This search goes through 8 crystals that contain boron to find one with a formation energy of -0.69 eV/atom within 0.04 eV/atom. Candidates are calculated one by one using r2SCAN+D3(BJ) in VASP. For each candidate, the volume per atom is known from previous calculations:

```
candidate       volume per atom (Å³)
AlB7Sb8 (Pmm2)                  24.2
Al3B3AsN5 (Cm)                  12.4
InB3N4 (Imm2)                   11.4
AlB2N3 (P-6m2)                  10.9
B4PN3 (P-6m2)                   10.7
AlBSbN (P-6m2)                  19.9
AlB3As4 (C2/m)                  15.7
AlB4As2N3 (Cm)                  13.3
```

We can use a trend from earlier results here. For crystals that contain boron, those with a larger volume per atom mostly also have a higher formation energy. For AlB4As2N3, the first crystal we try, the result is -0.39 eV/atom. We are above the target. The next crystal, AlB2N3, has a smaller volume per atom (10.9 Å³) and gives -0.66 eV/atom. Its value is close enough to -0.69 eV/atom, which makes it the crystal we wanted. The search took two runs.